I want to know at which biaxial strain in its plane the band gap of W2SeS3 (single layer) comes to 1.3 eV, within 0.1 eV. To find out, I run GFN1-xTB calculations in tblite. The settings at which I am able to carry out runs are 0, +1, +2 and +4 %.

At 0 % the calculation gives 2.1 eV. My first run used a setting at the end of the range, and its value came out too high. Only settings on one side remain, so I try +2 % next, which gives 1.7 eV.

If I draw a straight line through the last two results, it meets the target near +4.0 %. I run the closest available setting, +4 %, and obtain 1.3 eV. The result is close enough to the target, so I end the search after three runs.